Which biaxial strain in the (001) plane gives CaCdO2 (P4/mmm) a density of 5.433 g/cm³, to within 0.010 g/cm³? Calculations with PBE in VASP are used to find out. Consider only 0, +1.2, +2.4 and +3.6 %, since runs at any other setting are not possible here.

We begin at +2.4 % and obtain 5.348 g/cm³.

The current result is too low. It is known that stretching a crystal usually lowers its density. The search therefore moves to +1.2 %, which gives 5.431 g/cm³. Since this agrees with the target 5.433 g/cm³ within the tolerance, the search stops here.